Among 12 crystals of three elements, is there one whose elastic constant C11 comes to 322.2 GPa, within 9.0 GPa? The elastic constant C11 of each candidate is worked out in turn, using SevenNet-0 in SevenNet 0.13.0. For each candidate, the volume per atom has already been calculated. Those values are as follows.

| candidate | volume per atom (Å³) |
|---|---|
| CrMoC2 (R-3m) | 9.64 |
| GdScO3 (P3m1) | 12.98 |
| Sc3AlO6 (R3) | 11.07 |
| Al5CoNi4 (P4/mmm) | 11.94 |
| CoNi2Sn6 (P-3m1) | 20.60 |
| TiNiSb (half-Heusler) | 17.58 |
| NbCo4W (F-43m) | 12.47 |
| Ca3SnSe (Pm-3m) | 31.86 |
| HfVB2 (P4/mmm) | 12.30 |
| MgHfO3 (R-3) | 11.71 |
| MnAl2Ir (P4/mmm) | 13.47 |
| In2CO (P3m1) | 16.93 |

Looking at earlier results for crystals of three elements, a larger volume per atom generally comes with a lower elastic constant C11. This trend, limited to crystals of three elements, shapes the search. Beginning with In2CO, we obtain an elastic constant C11 of 170.4 GPa. To bring the value up, the next choice has a smaller volume per atom: CrMoC2, at 9.64 Å³, giving 354.2 GPa. Joining the last two results with a straight line gives a volume per atom of about 10.91 Å³ for the target, and among the remaining crystals Sc3AlO6 (11.07 Å³) lies nearest. Its result is 316.3 GPa. That settles it: this is the crystal that meets the target of 322.2 GPa.